### Search over biaxial strain in the (001) plane for a given density of Pb6SeS5 (C2/m)

The question is at which biaxial strain in the (001) plane the density of Pb6SeS5 (C2/m) comes to 7.705 g/cm³, within 0.020 g/cm³. The runs use PBEsol in VASP. The available settings are -1.5, 0, +1.5 and +3 %. No other setting can be run.

First run at -1.5 %. Result: 7.971 g/cm³.

The value so far is too high. Since stretching a crystal usually lowers its density, the next setting is +1.5 %. It gives 7.714 g/cm³. The target 7.705 g/cm³ is met within the tolerance. The search ends here.